The density of Si3Ge (P3m1) as a function of biaxial strain in the (0001) plane

For Si3Ge (P3m1) I wanted the biaxial strain in the (0001) plane at which the density reaches 2.954 g/cm³, within 0.010 g/cm³. I searched for it with PET-OMat-S calculations in UPET 0.3.1. Runs can be done at -2.4, -1.2, 0, +1.2 and +2.4 % and at no other setting.

I started at 0 %, which gave 3.080 g/cm³. The value so far is too high. Since stretching a crystal usually lowers its density, I moved to +2.4 %, which gave 2.959 g/cm³. Since this lies within the tolerance, no further runs were needed. The search took two runs in total.